## Formation energy across crystals of space group Pmma

There are 10 crystals of space group Pmma to choose from. We want one whose formation energy is -2.6071 eV/atom, to within 0.1000 eV/atom. The formation energy is calculated for each candidate in turn, with CP2K at the PBE level.

Known values of mean atomic mass for the candidates:

| candidate | mean atomic mass (u) |
|---|---|
| LaZrNO2 | 55.2 |
| LuScAl2O6 | 37.0 |
| CuAuSn2 | 124.5 |
| WMoO6 | 47.0 |
| CuPdSn2 | 101.8 |
| TiSnO4 | 38.4 |
| SiGe | 50.4 |
| NbAlO4 | 30.6 |
| WGe | 128.2 |
| PdIr3SiGe | 130.6 |

The choice is guided by earlier results for crystals of space group Pmma. They show that a higher mean atomic mass mostly comes with a higher formation energy.

First up is SiGe, with a formation energy of 0.0190 eV/atom. Above target. The next choice is NbAlO4, with a lower mean atomic mass of 30.6 u. Its result is -2.6758 eV/atom. This is the crystal the search was after. It took two runs to find it.